# Screening of crystals of space group P6_3mc for a target volume per atom

This section describes a search among 14 crystals of space group P6_3mc for a volume per atom of 12.77 Å³ (tolerance 0.70 Å³). Candidates were calculated sequentially with MACE-MPA-0 in MACE.

The following table gives the known mean atomic mass for every candidate.

```
candidate  mean atomic mass (u)
Na6MgO4                   20.57
SiGe                      50.36
Ti2TaSiC2                 54.80
MnPbS3                    71.66
La7Ni3                   114.84
AlB3N4                    14.43
Zn2HgS3                   71.25
La7Co3                   114.92
CoAgO2                    49.70
GePb2C                   124.76
TiGeO4                    30.75
NbInC2                    57.94
GaIn3N4                   58.78
GeC                       42.32
```

Earlier results for crystals of space group P6_3mc show that those with a higher mean atomic mass mostly have a larger volume per atom, and this trend was used to guide the choice of candidates.

We began with AlB3N4, obtaining a volume per atom of 6.99 Å³. The value lies below the target. The next candidate, GeC, has a higher mean atomic mass of 42.32 u and yields 12.38 Å³. This crystal meets the requirement, and no further candidates were examined.